Reaching a chosen density in In3AsP2 (Pmm2) by adjusting the biaxial strain in the (001) plane

Using UPET 0.3.1 at the PET-OMat-S+D3(BJ) level, we search for the biaxial strain in the (001) plane that brings the density of In3AsP2 (Pmm2) to 4.979 g/cm³ within 0.009 g/cm³. The accessible settings are limited to -2, -1, 0, +1 and +2 %.

The first run, at 0 %, gives 5.020 g/cm³.

Because stretching a crystal usually lowers its density, a result that is too high points to +1 % as the next setting. This run gives 4.979 g/cm³. This lies within the tolerance of the target, so the search ends after two runs.